# Matching a wanted band gap within crystals of space group R3

Among 15 crystals of space group R3, one is sought whose band gap is 5.6 eV within 0.2 eV. Calculations with r2SCAN in the unnamed code are run on one candidate after another. Here is the volume per atom of each candidate, from earlier calculations.

```
candidate    volume per atom (Å³)
PdPt3Te5Se3                22.760
TiZn2PbO6                  11.218
Ga3InO6                    10.347
TaWMoP3                    14.870
WMoN2                      10.005
AlB2N3                      7.387
LiNbAgSbO6                 11.362
YGa3O6                     10.631
ZrHf3W2N6                  11.322
Nb3V3CoRh                  14.776
YGaIn2O6                   12.242
Mg2SiGeO6                   9.221
Zn4Si3GeO12                 8.649
ScAlGaInO6                 10.573
Pd4TeSe7                   20.844
```

In earlier results for crystals of space group R3, the band gap was mostly smaller where the volume per atom was larger. This helps decide which candidate to try. The first candidate is ZrHf3W2N6. Its band gap comes out at 0.0 eV. The result is too low. We move to AlB2N3, whose volume per atom is smaller at 7.387 Å³, and get 5.6 eV. That fits the target of 5.6 eV. The crystal is found after two runs.